This section searches 10 crystals of space group R-3m for one with a mean nearest-neighbour distance of 1.8593 Å, to within 0.0300 Å. Candidates are calculated one at a time with LDA in VASP. The following table gives the mean atomic mass of each candidate, which is known beforehand.

```
candidate   mean atomic mass (u)
RhRu                         102
Rb2CdSe2O6                    49
TiWC2                         64
K2CdSe2O6                     40
SiSn                          73
Nb2BC                         52
Hg2SeS                       128
Cr2CO                         33
CuScO2                        35
Na2CdSe2O6                    37
```

Earlier results for crystals of space group R-3m indicate that a higher mean atomic mass mostly goes together with a larger mean nearest-neighbour distance. The choice of candidates was based on this. The search begins with TiWC2, for which the calculation gives 2.1417 Å. With the result too high, CuScO2 is chosen next for its lower mean atomic mass of 35 u. It gives 1.8701 Å. Since this lies within the tolerance, the crystal in question is the one sought, and the search stops after two runs.